### A search through crystals that contain nickel for a given maximum atomic spin moment

This search covers 8 crystals that contain nickel. The goal is a maximum atomic spin moment of 3.5 μB, within 0.1 μB. Candidates are calculated one at a time with rMS-RPBEl in VASP 6.6.1. Structure relaxation was done separately, with PBEsol.

Earlier calculations give the density of states near the Fermi level of every candidate. These values are listed below.

| candidate | structure | DOS within 0.2 eV of the Fermi level (states/eV per atom) |
|---|---|---|
| SrVNiAs2 | I-4m2 | 0.421 |
| Ni2Pd | CdI2 type | 1.203 |
| SrMnNiAs2 | I-4m2 | 0.465 |
| MnAlNiRh | Pmmm | 0.330 |
| FeCoNiPt | Pmmm | 0.433 |
| Co2NiRh | Pmm2 | 0.737 |
| MnAlNiIr | Pmmm | 0.358 |
| MnAlNiAu | Pmmm | 0.602 |

Earlier data on crystals that contain nickel help here. In these, the maximum atomic spin moment is mostly smaller where the density of states near the Fermi level is higher. This tells us which candidate to try.

The first candidate is Co2NiRh. Its maximum atomic spin moment comes out as 2.0 μB. This is too low. So we pick a crystal with a lower density of states near the Fermi level: MnAlNiRh, with 0.330 states/eV per atom. It gives 3.7 μB. By a straight line through the last two results, we need a density of states near the Fermi level of about 0.378 states/eV per atom. MnAlNiIr has 0.358 states/eV per atom, the nearest value left. Its result is 3.6 μB. The value agrees with 3.5 μB within the tolerance. So this crystal is the one we wanted.